We look for the biaxial strain in the (0001) plane at which Fe4Si3Ge (R3) has a density of 6.96 g/cm³, within 0.01 g/cm³, using PBEsol calculations in VASP 6.6.1. Calculations are available only at the following settings: 0, +1, +2 and +3 %.

The search begins at 0 %, with a result of 7.16 g/cm³. The value so far is too high. Since stretching a crystal usually lowers its density, the next run moves to +1 %, which gives 7.06 g/cm³. The last two runs, joined by a straight line, point to about +2.0 %. The run at +2 %, the nearest setting, gives 6.96 g/cm³. This lies within the tolerance of the target, so the search ends after three runs.

Each run mentioned so far appears in the table below, listed in the order of calculation.

```
strain (%)  density (g/cm³)
0                      7.16
1                      7.06
2                      6.96
```